# Finding the biaxial strain in the (11-20) plane that gives NbN (NiAs type) the wanted volume per atom

Using VASP 6.6.1 with mBEEF, I looked for the biaxial strain in the (11-20) plane at which the volume per atom of NbN (NiAs type) came to 10.63 Å³, allowing a deviation of 0.01 Å³. I was limited to runs at -0.5, 0, +0.5 and +1 %, so no intermediate settings were tried.

At 0 %, the first result was 10.49 Å³.

The result so far was too low, and stretching a crystal usually gives it more volume. That pointed to +1 % as the next setting, which gave 10.63 Å³.

With that run inside the tolerance, the search was complete after two runs.